**Finding the strain along [100] under uniaxial stress that gives Ta10Si3Ge3 (Fmm2) a chosen mean nearest-neighbour distance**

Problem: find the strain along [100] under uniaxial stress for which the calculated mean nearest-neighbour distance of Ta10Si3Ge3 (Fmm2) lies within 0.001 Å of 2.609 Å. Method: PET-OMat-S, in UPET. Only the following settings are available for runs: -1, 0, +1 and +2 %.

Starting at 0 %, we find 2.603 Å. The value so far is too low. Since stretching a crystal usually moves its atoms apart, the next setting should be +1 %. The run at +1 % gives 2.606 Å.

The linear estimate from the last two runs is about +2.0 %. The nearest setting we can use is +2 %, and it yields 2.609 Å. The value falls within the tolerance, so no further runs are needed. In all, the search took three runs.